Which of 10 crystals of four elements has a band gap of 0.90 eV, within 0.04 eV? Candidates are calculated one by one, using PBEsol in FLEUR. The mean atomic mass of each candidate is already known and is listed below.

| candidate | structure | mean atomic mass (u) |
|---|---|---|
| Sc2InB2N5 | R-3m | 29.6 |
| TiMoSeS | P3m1 | 63.7 |
| InCuAgRu | Pmmm | 96.8 |
| La2ScAlO6 | I4/m | 44.6 |
| HfTiCN | P4/mmm | 63.1 |
| MgZnHgTe3 | P3m1 | 112.2 |
| YSc2Al2N5 | R-3m | 30.3 |
| YSc2Ga2N5 | R-3m | 38.8 |
| ZrCo6PtGe5 | P-6m2 | 77.2 |
| BaReBiSb | I4/mmm | 163.6 |

Earlier results for crystals of four elements show that those with a higher mean atomic mass mostly have a smaller band gap. This guides the choice of candidates. The first calculation, for ZrCo6PtGe5, yields 0.00 eV. Next comes YSc2Ga2N5, chosen for its lower mean atomic mass of 38.8 u because the last result was too low, and it yields 0.89 eV. That matches the target of 0.90 eV, so this is the crystal being looked for.